# Searching among crystals of space group Pmm2 for a chosen density

The task is to find, among 11 crystals of space group Pmm2, one whose density equals 4.00 g/cm³ to within 0.20 g/cm³. Candidates are calculated one after another with PBEsol, using GPAW.

Each candidate's mean atomic mass is known from the outset and appears in the table below.

<table>
<tr><th>candidate</th><th>mean atomic mass (u)</th></tr>
<tr><td>Hf3Zn</td><td>150.2</td></tr>
<tr><td>Mg2Hg2Te3S</td><td>108.1</td></tr>
<tr><td>MgCdSeS</td><td>61.9</td></tr>
<tr><td>Al8AsP7</td><td>31.7</td></tr>
<tr><td>Ga2In2SbAs3</td><td>89.5</td></tr>
<tr><td>ZnHgTeSe</td><td>118.1</td></tr>
<tr><td>AlGaIn2As4</td><td>78.3</td></tr>
<tr><td>Zr3TiO8</td><td>37.5</td></tr>
<tr><td>KTi2BiO6</td><td>44.0</td></tr>
<tr><td>SrCdAsBr</td><td>88.7</td></tr>
<tr><td>NiCuAgSn</td><td>87.2</td></tr>
</table>

For crystals of space group Pmm2, earlier work suggests a general tendency: where the mean atomic mass is higher, the density is mostly higher as well. The search makes use of this.

Beginning with SrCdAsBr, the density is found to be 4.94 g/cm³.

With the value above the target, AlGaIn2As4 is chosen for its lower mean atomic mass of 78.3 u. Its result is 5.12 g/cm³.

The outcome for AlGaIn2As4 runs against the rule of thumb and takes the value away from the target. Other factors besides the mean atomic mass must play a part, and the search continues. Since the value is too high, the next candidate should have a lower mean atomic mass. MgCdSeS, with 61.9 u, gives 4.08 g/cm³.

The result identifies this crystal as the one sought, which concludes the search.